Which of these 11 crystals of space group I4/mmm that contain oxygen comes to a band gap of 3.019 eV within 0.200 eV? Candidates are taken one at a time, with r2SCAN calculations in the unnamed plane-wave code. For each candidate, the formation energy from previous calculations is listed below.

| candidate | formation energy (eV/atom) |
|---|---|
| Na2La2Ti3O10 | -3.296 |
| CrRe2MoO12 | -1.732 |
| Zr3TiO8 | -3.499 |
| Sr3Zr2O7 | -3.457 |
| NaLiLa2Ti4O12 | -3.307 |
| LaO2 | -2.597 |
| BaSrCa2Ti4O12 | -3.405 |
| Ca2SiO4 | -3.175 |
| Zr3GeO8 | -2.959 |
| In2Sn3O6 | -1.111 |
| Ba2MnMoO6 | -2.684 |

Earlier results for crystals of space group I4/mmm that contain oxygen show that those with a higher formation energy mostly have a smaller band gap, which guides the choice here.

1. The first candidate is CrRe2MoO12, and its band gap comes out as 0.000 eV.
2. The value falls short, so we pick Ca2SiO4, with a lower formation energy of -3.175 eV/atom. Result: 4.915 eV.
3. Linear estimate from the last two results: a formation energy of about -2.618 eV/atom. The closest remaining candidate is LaO2, at -2.597 eV/atom, which gives 0.000 eV.
4. By a linear estimate the target sits at a formation energy of about -2.952 eV/atom, so the next candidate is Zr3GeO8, with -2.959 eV/atom, the nearest of those left. Result: 0.285 eV.

No match found over four runs. The search rule, taken with the results to date, points to a formation energy between -3.175 eV/atom and -2.959 eV/atom for the crystal we are after. None of the candidates not yet tried lies in that interval. The closest was Ca2SiO4, at 4.915 eV.